Among 8 crystals that contain aluminium, the one with a Debye temperature of 370.18 K, within 20.00 K, is sought. The Debye temperature is calculated with PET-OMAD-S in UPET for one candidate at a time.

Earlier calculations provide the mean nearest-neighbour distance for each candidate. These values are collected below.

```json
[
  {"candidate": "AlBN2 (R3m)", "mean nearest-neighbour distance (Å)": 1.6424},
  {"candidate": "Al2GaSbAs2 (Cm)", "mean nearest-neighbour distance (Å)": 2.4897},
  {"candidate": "Y2ScAlN4 (R3m)", "mean nearest-neighbour distance (Å)": 2.2664},
  {"candidate": "AlWAsC (P3m1)", "mean nearest-neighbour distance (Å)": 2.1427},
  {"candidate": "TiAlIrRu (F-43m)", "mean nearest-neighbour distance (Å)": 2.6136},
  {"candidate": "TaAl2W5 (P-4m2)", "mean nearest-neighbour distance (Å)": 2.5614},
  {"candidate": "Sc3AlC (Pm-3m)", "mean nearest-neighbour distance (Å)": 2.4186},
  {"candidate": "Al2GaIn2Sb4As (C2)", "mean nearest-neighbour distance (Å)": 2.6435}
]
```

For crystals that contain aluminium, it is known from earlier results that a larger mean nearest-neighbour distance is mostly accompanied by a lower Debye temperature. This trend is used to select the next candidate.

The calculation of Y2ScAlN4 is carried out first and gives 671.65 K. The last result exceeds the target. A candidate with a larger mean nearest-neighbour distance is therefore calculated: Al2GaIn2Sb4As (2.6435 Å), which yields 233.61 K. Drawing a straight line through the last two points, the target should sit near a mean nearest-neighbour distance of 2.5259 Å. TaAl2W5 is nearest among those left, with 2.5614 Å, and comes out at 367.18 K. This crystal is therefore accepted as the one looked for, and the search is concluded.